Searching among crystals that contain nitrogen for a chosen volume per atom

Suppose we need a crystal with a volume per atom of 13.54 Å³, within 0.40 Å³, and we have 15 crystals that contain nitrogen to choose from. The volume per atom is calculated with PBE in the unnamed plane-wave code, one candidate at a time.

The following table lists the candidates together with their mean atomic mass, which is already known.

| candidate | mean atomic mass (u) |
|---|---|
| Ga2AsN (P4/mmm) | 57 |
| LiTaBe2N3 (Fmm2) | 35 |
| GdN (wurtzite) | 86 |
| LaNbN3 (R3c) | 55 |
| Ti2BN3 (P-62m) | 25 |
| GaN (Fd-3m) | 42 |
| SiN (Pmna) | 21 |
| CaSi2N3 (P6/mmm) | 23 |
| Ca3Sn3N2 (P4/mmm) | 63 |
| B3N (Cmcm) | 12 |
| AuW2N3 (Immm) | 101 |
| GaPtC2N2 (C2/m) | 53 |
| C2N (P-1) | 13 |
| TiW2N3 (R32) | 76 |
| Ga5As3N2 (C2/m) | 60 |

For crystals that contain nitrogen, earlier results suggest that a higher mean atomic mass usually goes together with a larger volume per atom. This gives us a useful hint about which candidate to try next.

1. The first candidate is GaN, and the calculation gives a volume per atom of 11.87 Å³.
2. This is too low, so we next try a crystal with a higher mean atomic mass: GaPtC2N2, whose mean atomic mass is 53 u. It gives 13.13 Å³.
3. From a linear estimate based on the last two results, the target lies at a mean atomic mass of about 57 u. Among those left, Ga2AsN is nearest (57 u) and gives 15.18 Å³.
4. Since the result is too high, the next candidate should have a lower mean atomic mass. LaNbN3, at 55 u, gives 13.67 Å³.

With this result we have found the crystal we were after, and no further calculations are needed. In total, the search for 13.54 Å³ took four runs.